### Which of the crystals of space group I-4m2 has the wanted minimum direct gap

Which of 11 crystals of space group I-4m2 has a minimum direct gap of 2.857 eV, within 0.100 eV? We calculate the minimum direct gap for one candidate at a time with GLLB-SC in GPAW. Before the calculations, each structure was relaxed using PBEsol.

The mean atomic mass needs no new calculation. Its values for all candidates are:

```
candidate  mean atomic mass (u)
MgCd2SeS2                  65.4
Zn3Te2Se                   88.4
Al2GaP3                    36.1
GaIn2P3                    65.4
Al2GaSb3                   81.5
Al2GaAs3                   58.1
Si2Ge3Sn                   65.5
Al2GaN3                    27.6
GeSnO4                     42.6
B3PN2                      15.2
Cd2HgSeS2                  94.8
```

For crystals of space group I-4m2, earlier results link a higher mean atomic mass to a smaller minimum direct gap in most cases. The choice of candidates follows this rule.

The first candidate is Al2GaP3. Its minimum direct gap comes out as 2.972 eV.

Since the value is above the target, the next choice is GeSnO4, whose mean atomic mass is higher at 42.6 u. The result is 3.849 eV.

GeSnO4 went the wrong way relative to the target. The mean atomic mass does not tell the whole story, so the search continues. Since the value is above the target, the next choice is MgCd2SeS2, whose mean atomic mass is higher at 65.4 u. The result is 2.787 eV.

The search ends with this crystal, which meets the target after three runs.